Matching a wanted volume per atom across crystals that contain titanium

We search 15 crystals that contain titanium for a volume per atom of 15.658 Å³, allowing 0.600 Å³. One candidate at a time is calculated with r2SCAN+rVV10 in the unnamed plane-wave code. For all candidates, the mean atomic mass is known in advance:

```
candidate           structure  mean atomic mass (u)
TiCu                   P4/nmm                  55.7
Ba2HfTiO6                P4mm                  59.7
ZrTiNi2Ge2              P-4m2                  67.0
TiSi                     Pnma                  38.0
Ti2In5                 P4/mbm                  95.7
Cs2TiBr3Cl3               R3m                  73.3
TiAl2Ir                I4/mmm                  73.5
TiMo3Te8                P-6m2                 113.0
TiGeO3       cubic perovskite                  33.7
HfTiCl8                    P2                  51.0
BaSrTi2O6                P4mm                  41.7
TiZn2GeO6                  R3                  34.7
Ti2AlN               P6_3/mmc                  34.2
ZrTiSnSe6                  Cm                  81.3
TiW2                     Cmmm                 138.5
```

Guide for the search: in earlier results for crystals that contain titanium, a higher mean atomic mass mostly came with a larger volume per atom.

For the first candidate, BaSrTi2O6, the result is 12.288 Å³.

Below the target: the next choice is TiCu, with a higher mean atomic mass of 55.7 u, giving 13.964 Å³.

Linear estimate for the mean atomic mass: about 69.9 u. The nearest remaining candidate, ZrTiNi2Ge2 at 67.0 u, gives 15.671 Å³.

Its value matches the target of 15.658 Å³ within the tolerance, so this is the crystal we were looking for.